Calculations with PET-OMat-S, performed in UPET 0.3.1, are used to determine the strain along [001] under uniaxial stress at which Fe2NiPt (Cmmm) attains a density of 12.17 g/cm³, to within 0.01 g/cm³. The set of settings at which calculations were possible is limited to -3, -2, -1 and 0 %.

A first run is made at 0 %, giving 11.93 g/cm³. The search has so far produced a value that is too low. As stretching a crystal usually lowers its density, the next run is made at -1 %, which returns 12.00 g/cm³. A linear estimate from the last two runs places the target near -3.4 %. The closest setting that can be used is -3 %, and there the value is 12.17 g/cm³. This value meets the target of 12.17 g/cm³ within the tolerance, so no further runs are required.